## Target mean nearest-neighbour distance of Nb2RuWO8 (Cmm2) and the corresponding biaxial strain in the (001) plane

For Nb2RuWO8 (Cmm2), the biaxial strain in the (001) plane that brings the mean nearest-neighbour distance to 1.989 Å within 0.001 Å was sought through calculations with PBE in VASP. Runs are restricted to the settings -1, 0, +1 and +2 %.

The calculation at 0 %, the first of the series, gave 1.999 Å.

The result up to this point was too high. This, together with the fact that stretching a crystal usually moves its atoms apart, led to -1 % being calculated next, and 1.988 Å was obtained. The target of 1.989 Å was thus met within the tolerance, and no further runs were made.